The target for C (diamond) is a volume per atom of 14.3 Å³, within 0.7 Å³. The setting to find is the share of C replaced by Si, and PBEsol calculations in VASP are used for it. Keep in mind that runs are restricted to 0, 25, 62.5, 75 and 100 %.

Run one is at 25 % and yields 7.9 Å³.

That falls short of the target. A second run at 75 % should show the direction, and it gives 14.6 Å³.

Close enough to the target of 14.3 Å³. The search ends after two runs.